Our task concerns LuYZrTa (Pmm2). We look for the pressure at which its volume per atom is 23.209 Å³, within 0.200 Å³. The calculations use SevenNet-l3i5 and run in SevenNet 0.13.0. Only the following settings can be chosen for a run: 0, 2, 4 and 8 GPa.

First we try 0 GPa. We obtain 24.812 Å³. The current value is too high. Here the physics helps, since pressure lowers the volume per atom. The next setting is therefore 2 GPa. It gives 24.236 Å³. The last two runs define a straight line. That line hits the target near 5.6 GPa. We run at 4 GPa, the nearest setting, and obtain 23.729 Å³. The result got closer to the target. It still has not reached it. We go on to 8 GPa and get 22.824 Å³. The settings 4 GPa and 8 GPa are neighbours. The target of 23.209 Å³ lies between their results. Neither result is within the tolerance, though. The closer one is 8 GPa, with 22.824 Å³. A straight line between the two results reaches the target at about 6.3 GPa.